Calculations with SCAN, run in VASP, are used to find the pressure that brings the density of SiC (zinc blende) to 3.37 g/cm³, allowing 0.01 g/cm³ either way. The choice is limited, as the calculations can be carried out only at 0, 5, 10 and 15 GPa.

At 0 GPa, the starting point, the result is 3.23 g/cm³. At this point the value is too low. It is well established that pressure raises the density, so 5 GPa is the sensible next step. It gives 3.30 g/cm³. The linear estimate from the two latest runs is about 10.0 GPa. Running at 10 GPa, the nearest possible setting, gives 3.37 g/cm³. Close enough to the target of 3.37 g/cm³, that result ends the search.

The table that follows brings together every run mentioned so far, in the order in which it was made.

```json
[
  {"pressure (GPa)": 0, "density (g/cm³)": 3.23},
  {"pressure (GPa)": 5, "density (g/cm³)": 3.30},
  {"pressure (GPa)": 10, "density (g/cm³)": 3.37}
]
```